There are 15 crystals that contain silicon to choose from. The aim is a longitudinal speed of sound of 3.60 km/s, within 0.20 km/s. Candidates are calculated one after the other with PET-MAD-S 1.6 in UPET 0.3.1. Earlier calculations give the volume per atom of each candidate. The table lists them.

| candidate | structure | volume per atom (Å³) |
|---|---|---|
| Ti3TaSi4 | Pmmm | 14.76 |
| Ti3NbSi4 | Pm | 14.89 |
| Li3Os4Si3 | C2/m | 12.13 |
| W2Si3Ge | Cm | 13.76 |
| W3MoSi7Ge | Pmm2 | 13.53 |
| TiW2Si5Ge | I4mm | 13.76 |
| HfVSiN | R3m | 13.18 |
| WSiAs | P4/nmm | 15.28 |
| V5Si | Cmmm | 13.16 |
| Na2HgSiTeSe3 | Cm | 27.98 |
| Si4GeSn | C222 | 22.82 |
| Si4Ge4Sn3Pb | P1 | 25.84 |
| K2ZnSiSe4 | I-4 | 27.93 |
| TiSiC2 | P6_3mc | 11.74 |
| Si4Ge3C | P-43m | 17.98 |

Earlier results for crystals that contain silicon show a pattern. Those with a larger volume per atom mostly have a lower longitudinal speed of sound. This guides our choice among them.

The first candidate is TiSiC2. Its longitudinal speed of sound comes out at 9.41 km/s.

This result is too high. A crystal with a larger volume per atom is tried next. That is Na2HgSiTeSe3, with a volume per atom of 27.98 Å³. It gives 2.90 km/s.

Drawing a straight line through the two latest results gives a volume per atom of about 26.23 Å³. The nearest candidate left is Si4Ge4Sn3Pb, with a volume per atom of 25.84 Å³. Its result is 4.38 km/s.

A straight line through the last two results puts the target at a volume per atom of about 26.97 Å³. Among the remaining candidates, K2ZnSiSe4 comes nearest, at 27.93 Å³. It gives 3.49 km/s.

This is within the tolerance of the target. This crystal is the one we were looking for.